The question is at which biaxial strain in the (001) plane the maximum zone-centre phonon frequency without LO shift of ZrIr3 (Cu3Au type) reaches 188.1 cm⁻¹, within 0.5 cm⁻¹. I answered it with MACE-MPA-0 calculations in MACE 0.3.16. Keep in mind that runs are only possible at -0.5, 0, +0.5 and +1 %, so the answer has to be one of those settings.

The first setting tried is 0 %, which gives 192.0 cm⁻¹. That's too high, and from one run there's no telling which way to go, so the second run is at +1 %. It gives 187.1 cm⁻¹. Between 0 % and +1 % the value crosses the target, so +0.5 % is next. It comes out at 189.5 cm⁻¹. That's where the search stops, with no setting inside the tolerance. The target, 188.1 cm⁻¹, lies between what +0.5 % and +1 % give, and those two are neighbours. +1 % is the closer of the pair at 187.1 cm⁻¹, and linear interpolation puts the crossing near +0.79 %.